Our question: at what pressure does the lattice parameter c of Y3Ni13B2 (P6/mmm) reach 10.8019 Å, within 0.0040 Å? We answer it with PET-OMat-S calculations in UPET 0.3.1. Runs are possible at 0, 1.5, 3 and 4.5 GPa, and at no other setting.

First try: 3 GPa. This gives 10.8297 Å. We are too high at the moment. Recall that pressure usually shortens the lattice parameters. This points us to 4.5 GPa, which gives 10.8025 Å. That is within the tolerance, so the search ends.